Identifying a candidate with the required entropy at 298 K among crystals that contain calcium

This section searches 11 crystals that contain calcium for one with an entropy at 298 K of 44.74 J/(K·mol of atoms) within 0.70 J/(K·mol of atoms). Each candidate's entropy at 298 K is calculated in turn with PET-OMAD-S, using UPET 0.3.1. The search is guided by the mean atomic mass, which is already known for all candidates:

```
candidate           mean atomic mass (u)
CaZnC2O6 (R-3)                      22.5
Ca3PbTe4 (Pm-3m)                   104.7
CaRu2Ge2 (I4/mmm)                   77.5
CaCd (CsCl type)                    76.2
Ca3Ga3GeSn2H3 (R3)                  53.5
Ca2PCl (R-3m)                       36.6
CaCd2As2 (P-3m1)                    82.9
CaZn2As2 (P-3m1)                    64.1
SrCaO2 (P4/mmm)                     39.9
CaCdF4 (P4/mmm)                     38.1
CaGe2 (CdI2 type)                   61.8
```

In earlier work on crystals that contain calcium, those with a higher mean atomic mass were mostly found to have a higher entropy at 298 K. Candidates are picked with this in mind. CaCd2As2 is taken first, and its entropy at 298 K is 40.29 J/(K·mol of atoms). This is too low, so a crystal with a higher mean atomic mass comes next: Ca3PbTe4, whose mean atomic mass is 104.7 u. It gives 44.40 J/(K·mol of atoms). With this the search is complete after two runs: this is the crystal required.